## Density among crystals of space group R3 that contain oxygen

Which of 10 crystals of space group R3 that contain oxygen has a density of 4.72 g/cm³, within 0.10 g/cm³? The density is calculated with SevenNet-l3i5 in SevenNet, one candidate at a time.

Already known for all candidates is the mean atomic mass, listed here:

| candidate | mean atomic mass (u) |
|---|---|
| Sc4AlGa3O12 | 30.40 |
| GaIn3O6 | 51.02 |
| MgZn3Cd2O6 | 45.10 |
| Al2RuBiO6 | 46.00 |
| Sc2AlBiO6 | 42.19 |
| ScTiAl2O6 | 24.28 |
| CoNi2WO6 | 45.62 |
| TaNbAg2O6 | 58.56 |
| CdBiO3 | 73.88 |
| KNaNb2O6 | 34.39 |

For crystals of space group R3 that contain oxygen, mean atomic mass and density mostly rise together in earlier results. A higher mean atomic mass thus points to a higher density. This rule is limited to crystals of space group R3 that contain oxygen.

The search begins with TaNbAg2O6. The result is 7.67 g/cm³. The result is above the target, so we pick a crystal with a lower mean atomic mass. This is Sc4AlGa3O12, with 30.40 u. It yields 4.66 g/cm³. This crystal meets the target. No further candidates are needed.